Finding the thickness of a film with (110) faces that gives Li2BrCl (P4/mmm) the wanted mean nearest-neighbour distance

We want the thickness of a film with (110) faces that brings the mean nearest-neighbour distance of Li2BrCl (P4/mmm) to 2.5103 Å, allowing 0.0040 Å either way. Calculations with PBE in GPAW settle this. Calculations are only available at the following settings: 5.3, 10.7, 16 and 21.4 Å.

To begin with, we calculate at 16 Å and get 2.5751 Å. This is above the target, and one point is not enough to show which way to move. A second run at 10.7 Å gives 2.5482 Å. The last step went the right way but not far enough, so we go further, to 5.3 Å. That gives 2.5125 Å. That falls within the tolerance, which finishes the search after three runs.